At which share of Te replaced by Se does the mean nearest-neighbour distance of BiSbTe3 (single layer) come to 3.08 Å, within a tolerance of 0.01 Å? Calculations with PET-OMat-S, carried out in UPET 0.3.1, are used to answer this. Runs were possible at 0, 16.7, 66.7, 83.3 and 100 % only, and the discussion below is confined to these settings.

The first calculation, at 66.7 %, gives 2.91 Å. The value lies below the target. To establish the direction of the dependence, the calculation is repeated at 16.7 %, where the result is 3.01 Å. The previous step brought the value closer to the target without reaching it. Continuing in the same direction, a run at 0 % yields 3.08 Å. The result agrees with the target of 3.08 Å to within the tolerance, so no further runs are required.